Using PBEsol in VASP, we calculate the formation energy of 10 crystals that contain lead one by one until a value of -2.1343 eV/atom, within 0.0800 eV/atom, is found.

The mean nearest-neighbour distance of each candidate is known from earlier calculations and is listed below.

| candidate | structure | mean nearest-neighbour distance (Å) |
|---|---|---|
| MgPb | Pmma | 3.20 |
| HfTi2Pb3S9 | Cmmm | 2.47 |
| ThPbBr6 | P-31c | 2.85 |
| SnPb | Pmma | 2.89 |
| SnPbSeS | Pmm2 | 2.86 |
| CdPtPb | half-Heusler | 2.82 |
| TiSnPb2O6 | Imm2 | 2.05 |
| CdSn2Pb3Te3Se3 | Amm2 | 2.96 |
| Sc2PbB2O7 | R32 | 1.61 |
| Nb6SiPb | Pm-3 | 2.59 |

Earlier results for crystals that contain lead show that those with a larger mean nearest-neighbour distance mostly have a higher formation energy. This guides the choice of candidates.

The first candidate is SnPb, with a calculated formation energy of 0.1777 eV/atom.

To lower the result, we select Sc2PbB2O7, with a smaller mean nearest-neighbour distance of 1.61 Å. Its value is -2.6547 eV/atom.

The value is too low. We therefore turn to TiSnPb2O6, whose mean nearest-neighbour distance is larger at 2.05 Å, and obtain -1.9480 eV/atom.

The search ended without a match. The results so far and the rule that guided the search place the wanted crystal at a mean nearest-neighbour distance between 1.61 Å and 2.05 Å, but none of the untried candidates falls in that range. The closest value came from TiSnPb2O6, at -1.9480 eV/atom.